# A target maximum lasting d-shell moment among crystals that contain nickel

We seek a crystal among 15 crystals that contain nickel with a maximum lasting d-shell moment of 2.921 μB, within 0.100 μB. The maximum lasting d-shell moment is computed for one candidate at a time. The calculations use PBEsol+DMFT in w2dynamics 1.1.5 on the bands of Quantum ESPRESSO 7.5. All structures had been relaxed with r2SCAN before this step. The calculations assume a paramagnet at 600 K. The table gives the maximum instantaneous d-shell moment for each candidate. These values come from earlier calculations.

| candidate | structure | max. instantaneous moment of a d shell (μB) |
|---|---|---|
| Al2NiPt5 | I4/mmm | 1.042 |
| Sr3Ni2O5 | Immm | 1.853 |
| Fe2NiPt5 | I4/mmm | 3.015 |
| TiNiSi4 | R-3m | 1.649 |
| CoNi6Sn | P4/mmm | 1.831 |
| SrTaNiAs2 | I-4m2 | 0.991 |
| Mn4In5Ni | P4/mmm | 3.723 |
| Ni3PtSi8 | Pm-3m | 0.971 |
| Ni4W | I4/m | 1.043 |
| Al2NiRh | Heusler | 1.088 |
| Mg2ZnNiO4 | Pm | 1.930 |
| Ta2NiO6 | P4_2/mnm | 1.901 |
| Ni2Pt2W | C2/m | 1.035 |
| Al2Ni2Cu3Pt3 | Pm | 1.044 |
| NiO | P4_2/mmc | 1.860 |

Earlier results for crystals that contain nickel show a pattern. Those with a larger maximum instantaneous d-shell moment mostly have a larger maximum lasting d-shell moment. This guides the choice.

1. The first calculation is for Ta2NiO6. It yields 1.858 μB.
2. Too low. The next candidate needs a larger maximum instantaneous d-shell moment. We take Mg2ZnNiO4, at 1.930 μB. The result is 1.904 μB.
3. The value falls short of the target. We pick a larger maximum instantaneous d-shell moment. Fe2NiPt5 has 3.015 μB and yields 2.865 μB.

This crystal meets the target of 2.921 μB. The search stops here.